## Finding a crystal with a set minimum direct gap among crystals that contain chlorine

Here the question was which of 16 crystals that contain chlorine reaches a minimum direct gap of 4.63 eV, to within 0.10 eV. The candidates were done one after another with PBE+D3(BJ) in Quantum ESPRESSO. Here is the formation energy of each candidate, taken from earlier calculations:

```
candidate   structure  formation energy (eV/atom)
Ag4I3Cl          P3m1                      -0.389
NaBiCl4          C2/m                      -1.382
Mg2BrCl3         P3m1                      -1.938
Bi2SCl2O        P-4m2                      -0.887
Cu2ICl           P4mm                      -0.300
CdCl2            R-3m                      -1.220
SiPbCl6          P312                      -1.162
LiInCl4          R-3m                      -1.268
Li2CuBr2Cl       P3m1                      -1.272
LiBiCl4          C2/m                      -1.369
BiClO          P4/nmm                      -1.389
ZnCd2Cl6         C2/m                      -1.211
CuAgCl2         P-4m2                      -0.291
CaZnCl4          P2/m                      -1.857
AlAgBr2Cl2         Cm                      -1.099
MgCdCl4          P2/m                      -1.594
```

Earlier results for crystals that contain chlorine show that those with a higher formation energy mostly have a smaller minimum direct gap. That gives a sensible way to choose which candidate to try.

I started with CdCl2, which gives 3.67 eV. The value is too low. Going to a lower formation energy leads to MgCdCl4 at -1.594 eV/atom, which gives 3.82 eV. Since the value falls short, the next candidate is Mg2BrCl3, whose formation energy of -1.938 eV/atom is lower. The result is 4.61 eV. That is close enough to 4.63 eV, so the search stops with this crystal.